For Ti4AlSi3 (Pm), we want the biaxial strain in the (010) plane that gives a mean nearest-neighbour distance of 2.4850 Å within 0.0007 Å. Calculations with MACE-MPA-0 in MACE settle this. Only the settings -2.4, -1.6, -0.8 and 0 % are available for runs.

Our first run is at 0 %. It yields 2.4907 Å. So far the result is too high, and stretching a crystal usually moves its atoms apart. That points to -0.8 % as the next setting. It gives 2.4854 Å. The result lies within the tolerance, and the search is done after two runs.